**The density of CsAu (CsCl type) as a function of biaxial strain in the (110) plane**

For CsAu (CsCl type), the task is to locate the biaxial strain in the (110) plane that gives a density of 7.69 g/cm³, with a tolerance of 0.03 g/cm³. The runs are done with PBEsol in VASP. It is worth keeping in mind that the runs are limited to a fixed set of settings, namely -2.4, -1.2, 0, +1.2 and +2.4 %.

At +1.2 %, the starting point, the result is 7.44 g/cm³. As stretching a crystal usually lowers its density, and the present value is too low, the search moves towards 0 %. With this setting we obtain 7.56 g/cm³.

A straight line through the last two runs reaches the target at about -1.3 %. The nearest setting available is -1.2 %, which gives 7.69 g/cm³. With this value inside the tolerance, the search is complete after three runs.